**Target uniaxial stress of Ge3Sn (P-4m2): scan over strain along [110] under uniaxial stress**

At which strain along [110] under uniaxial stress does the uniaxial stress of Ge3Sn (P-4m2) come to -1.34 GPa, within 0.10 GPa? Runs with GFN1-xTB in tblite were made to find out. No runs were possible between or beyond the listed settings, which were -2.4, -1.2, +1.2 and +2.4 %.

The first run, at +1.2 %, gave 0.74 GPa.

The next setting, -1.2 %, was chosen on the side indicated by the fact that more stretching needs more tensile stress, as the value so far was too high. It gave -0.71 GPa.

A straight line through the last two runs reached the target at about -2.2 %. The nearest setting available, -2.4 %, gave -1.37 GPa.

This was close enough to -1.34 GPa, and the search was closed after three runs.